The strain along [001] under uniaxial stress at which ZnGeN2 (Pna2_1) reaches the wanted minimum direct gap

The question was at which strain along [001] under uniaxial stress the minimum direct gap of ZnGeN2 (Pna2_1) reaches 1.79 eV, to within 0.02 eV. I've tried to answer it with PBEsol calculations in VASP. Bear in mind that the only settings available for runs are -1, 0, +1 and +2 %.

I started at -1 %, which gave 1.91 eV.

The first run used a setting at one end of the range, and its result was too high. That leaves only the settings on one side, so I tried +1 % next, which gave 1.76 eV.

The results at -1 % and +1 % bracket the target, so I went to 0 %, between them, and obtained 1.84 eV.

None of the available settings gets within the tolerance. The target of 1.79 eV sits between the results for 0 % and +1 %, adjacent settings, and the better of them is +1 % with 1.76 eV. A linear interpolation suggests the target would be reached at about +0.6 %.

Below is a summary of each run mentioned above, kept in the order I ran them.

| strain (%) | minimum direct gap (eV) |
|---|---|
| -1 | 1.91 |
| 1 | 1.76 |
| 0 | 1.84 |